We searched for the pressure that brings the volume per atom of MgGe2SnO4 (I4mm) to 14.44 Å³ within 0.02 Å³, calculating each setting with LDA in SIESTA. Calculations are available only at 0, 0.5, 1, 1.5 and 2 GPa, so the answer is limited to these settings.

At 0 GPa, the starting point, the result is 14.76 Å³.
The value so far is too high, and since pressure lowers the volume per atom, the next run moved to 1 GPa, which gave 14.53 Å³.
By a linear estimate from the last two results the target lies near 1.39 GPa, so the next run was at 1.5 GPa, the closest available, giving 14.43 Å³.
The target, 14.44 Å³, is thus reached within the tolerance after three runs, and the search ends.